Which of 12 crystals that contain zirconium has a Debye temperature of 335.56 K, within 10.00 K? Candidates are calculated one at a time, using MACE-MPA-0 in MACE 0.3.16. Each candidate has a volume per atom from earlier calculations. These are listed below.

| candidate | structure | volume per atom (Å³) |
|---|---|---|
| ZrPtGe | half-Heusler | 19.82 |
| ZrHfTiN3 | C2/m | 11.25 |
| Zr3TiN4O2 | Amm2 | 17.22 |
| Ca2ZrTaO6 | P4/mmm | 13.66 |
| Zr7HfN8 | C2/m | 12.17 |
| ZrHf2C2N | P3m1 | 12.40 |
| ZrVC2 | P4/mmm | 11.15 |
| Sc2ZrRu3P3 | Amm2 | 15.21 |
| ZrSiSn2O8 | Cmm2 | 11.50 |
| ZrHf2NiSi4 | Pm | 16.24 |
| Zr2TeSO2 | P2_1 | 16.83 |
| Zr3HfN4 | Cmmm | 12.09 |

Earlier results for crystals that contain zirconium show a trend. Those with a larger volume per atom mostly have a lower Debye temperature. This guides the choice.

The opening candidate, ZrHfTiN3, yields 570.77 K. The result is too high. Next is ZrHf2NiSi4, with a larger volume per atom (16.24 Å³). It gives 357.77 K. A straight line through the last two results puts the target at a volume per atom of about 16.76 Å³. Of the remaining candidates, Zr2TeSO2 comes nearest, at 16.83 Å³. It gives 300.71 K. The target of 335.56 K was not reached. The results point to a volume per atom between 16.24 Å³ and 16.83 Å³ for the wanted crystal. This follows from the rule that guided the search. No untried candidate has a volume per atom in that window. The best result was 357.77 K, for ZrHf2NiSi4.